Among 14 crystals that contain bismuth, we searched for one with a volume per atom of 26.31 Å³, within 0.90 Å³, calculating the volume per atom with PBEsol in VASP 6.6.1 for one candidate at a time. The table below gives the known mean atomic mass of each candidate.

| candidate | mean atomic mass (u) |
|---|---|
| MgAuBi (P4/nmm) | 143.4 |
| NaBiS2 (Fdd2) | 74.0 |
| AgBi (rock salt) | 158.4 |
| SrBi2Se6 (P-31m) | 108.8 |
| Cs4NiPdBi4 (C2/m) | 153.3 |
| InCoAuBi (Pmn2_1) | 144.9 |
| TiBiO3 (P4mm) | 61.0 |
| ScFe2BiO6 (C2/m) | 46.2 |
| BaBiO3 (P2_1/c) | 78.9 |
| Hg2BiI (P3m1) | 184.3 |
| MgVBiO5 (P2_1/c) | 45.5 |
| AlGa5Bi6 (P3m1) | 135.8 |
| Fe2BiSbO6 (R3) | 53.8 |
| CaZn2BiSb (Pmmm) | 100.3 |

For crystals that contain bismuth, earlier results indicated that the volume per atom was mostly larger when the mean atomic mass was higher. The choice of candidates followed this trend.

The calculation for TiBiO3, the first candidate, yielded 12.51 Å³.

The value lay below the target, and the search moved to a higher mean atomic mass. The candidate InCoAuBi, with a mean atomic mass of 144.9 u, gave 19.90 Å³.

To raise the result, we selected Hg2BiI, whose mean atomic mass of 184.3 u was higher, and obtained 33.70 Å³.

A straight line through the last two results placed the target at a mean atomic mass of about 163.2 u. Of the remaining candidates, AgBi came closest, with 158.4 u, and gave 24.86 Å³.

The search terminated after four runs without identifying the wanted crystal. Its mean atomic mass was constrained by the results and the guiding rule to lie between 158.4 u and 184.3 u, yet the untried candidates all lay outside this range. The result closest to it was 24.86 Å³, obtained for AgBi.